The question was at which biaxial strain in the (110) plane the minimum direct gap of BaTiO3 (P4mm) reaches 2.613 eV, to within 0.010 eV. I've tried to answer it with r2SCAN calculations in the unnamed code. I should mention that I'm limited to -2.4, -1.6, -0.8 and 0 %, and runs at any other setting aren't possible.

At -1.6 %, the starting point, the result was 2.527 eV. This falls short of the target. With only one point it is unclear in which direction to move, so the next run was at -2.4 %, which gave 2.421 eV. A linear estimate from the last two points puts the target at roughly -0.95 %, so the next run was at -0.8 %, the closest available setting, giving 2.619 eV. That falls within the tolerance, so no further runs were needed.